The aim is to find the share of S replaced by I at which the maximum gap near the Fermi level of CdS (zinc blende) reaches 1.490 eV, within 0.008 eV, using r2SCAN calculations in VASP 6.6.1. At present, the calculations can be carried out at 0, 3.7, 6.25 and 12.5 % only.

The search begins at 0 %, which gives 1.532 eV. Starting from an end setting gave a result that is too high. The search therefore proceeds in the one direction left open, to 3.7 %, where the result is 1.494 eV. This lies within the tolerance, so the search ends here.